Our task is to find a crystal. It should have a Young's modulus of 254.8 GPa, within 9.0 GPa. The candidates are 13 crystals that contain titanium, and we calculate them one by one with MACE-MPA-0 in MACE 0.3.16.

Here is a table of the volume per atom for all candidates. The values come from earlier calculations.

<table>
<tr><th>candidate</th><th>structure</th><th>volume per atom (Å³)</th></tr>
<tr><td>Ti4AlInN2</td><td>P-6m2</td><td>13.88</td></tr>
<tr><td>HfTiNb2N4</td><td>P2/m</td><td>10.82</td></tr>
<tr><td>HfTiZnPd</td><td>P4/mmm</td><td>17.00</td></tr>
<tr><td>ZrTiGe2O8</td><td>Immm</td><td>10.89</td></tr>
<tr><td>Ti2Al5Ru</td><td>P4/mmm</td><td>15.36</td></tr>
<tr><td>LuTiTeO6</td><td>P312</td><td>12.65</td></tr>
<tr><td>TiAlCoPt</td><td>P4mm</td><td>13.88</td></tr>
<tr><td>HfTiSiSnO8</td><td>Pmmm</td><td>11.12</td></tr>
<tr><td>TiGaNiCu</td><td>P4mm</td><td>13.49</td></tr>
<tr><td>TiMnBiAs</td><td>P3m1</td><td>20.08</td></tr>
<tr><td>TiSi2GeO8</td><td>Immm</td><td>9.06</td></tr>
<tr><td>TiCo2Mo</td><td>Cmmm</td><td>13.12</td></tr>
<tr><td>ZrTi2N3</td><td>Immm</td><td>10.55</td></tr>
</table>

We can use earlier results for crystals that contain titanium. In these, a larger volume per atom usually comes with a lower Young's modulus. So the volume per atom helps us choose. Our first choice is ZrTi2N3. For it we obtain 320.1 GPa. This result is too high. So we pick a crystal with a larger volume per atom. We choose LuTiTeO6, whose volume per atom is 12.65 Å³. It gives 169.6 GPa. A linear estimate from the last two results places the target near a volume per atom of 11.46 Å³. The closest remaining candidate is HfTiSiSnO8, at 11.12 Å³, giving 263.5 GPa. So this crystal matches the target of 254.8 GPa. We can stop the search now.